To find the biaxial strain in the (001) plane at which Si11Ge5 (Pm) has a mean nearest-neighbour distance of 2.392 Å (within 0.001 Å), I ran PBE calculations in CP2K 2026.2. We can run the calculations at -1, -0.5, 0, +0.5 and +1 % and at no other setting.

I started at 0 %, which gives 2.388 Å. So far the value is too low. The next setting follows from the fact that stretching a crystal usually moves its atoms apart, which points to +1 %. Its result is 2.397 Å.

Drawing a straight line through the last two results gives roughly +0.44 %. The next run is at +0.5 %, the nearest available setting, and gives 2.393 Å. That result is within the tolerance of the target, which ends the search.